I want the strain along [010] under uniaxial stress at which CoRu3 (Imm2) has a density of 11.620 g/cm³, to within 0.010 g/cm³. To find it, I run PBE+rVV10L calculations in VASP. Runs are only possible at -3, -1.5, 0 and +1.5 %.

The first run, at 0 %, gives 11.703 g/cm³.

The result is too high. I know that stretching a crystal usually lowers its density, so the next setting is +1.5 %. It gives 11.614 g/cm³.

This is within the tolerance, so the search ends here after two runs.